At which biaxial strain in the (001) plane does Ni2Pd3PtSi3 (Amm2) attain a density of 10.04 g/cm³, within 0.01 g/cm³? r2SCAN calculations in VASP 6.6.1 address this. We considered exclusively the values -0.75, 0, +0.75 and +1.5 %.

The first run, at 0 %, gives 10.02 g/cm³.

Physical reasoning sets the next step: stretching a crystal usually lowers its density. As the value is too low, the search continues at −0.75 % and obtains 10.08 g/cm³. The search ends without a match. Results for −0.75 % and 0 %, which are adjacent settings, bracket the target of 10.04 g/cm³, but both fall outside the tolerance. Of the two, 0 % comes closest at 10.02 g/cm³. Linear interpolation places the target near −0.25 %.